The aim here is to find the thickness of a film with (001) faces at which Nb (bcc) has a mean nearest-neighbour distance of 2.692 Å, to within 0.004 Å. The runs were done with LDA in GPAW. Calculations are available only at the following settings: 4.9, 9.8, 14.7 and 19.6 Å.

A first calculation at 19.6 Å yields 2.767 Å. The first run sat at one end of the available settings and its value came out too high. That leaves only the settings on one side, so the next run uses 14.7 Å, which gives 2.756 Å.

The change went the right way but too little. Pushing on to 9.8 Å gives 2.736 Å. The last step went the right way but not far enough, so the next run is at 4.9 Å, further on. It gives 2.691 Å. That meets the target within the tolerance, which ends the search after four runs.